The aim was to find the biaxial strain in the (0001) plane at which the minimum direct gap of ScAlGaInO6 (R3) reached 3.46 eV, within 0.04 eV. This was done with PBE calculations in Quantum ESPRESSO. Runs could be performed only at -3, -1.5, 0, +1.5 and +3 %.

The first run, at 0 %, gave 3.23 eV. Too low a value had been obtained, and with only one run the direction was unclear. At +1.5 %, the second run gave 2.93 eV. Drawing a straight line through the last two results placed the target near -1.2 %. The closest setting available was -1.5 %, and it gave 3.38 eV. The last step had gone the right way but not far enough, so the next run was made further on, at -3 %. It gave 3.47 eV. This was within the tolerance, and the search ended there. By interpolation between the runs, the value of exactly 3.46 eV would have been obtained at about -2.83 %.